Choosing the share of Bi replaced by Sc that gives Bi2SeO2 (I4/mmm) a target density

For Bi2SeO2 (I4/mmm), we look for the share of Bi replaced by Sc at which the density comes to 7.4 g/cm³, allowing a deviation of 0.2 g/cm³. Each run uses PBEsol in GPAW 26.7.0. Calculations are available only at the following settings: 0, 25, 50 and 75 %.

At 0 %, the first result is 9.7 g/cm³. Here the first result is too high, and it came from an extreme setting. That leaves settings on one side only. Taking 25 % next, we obtain 8.5 g/cm³. Fitting a straight line to the last two results puts the target at roughly 48 %. Running at 50 %, the nearest setting, gives 7.3 g/cm³. We have reached the target of 7.4 g/cm³ within the tolerance, so we stop.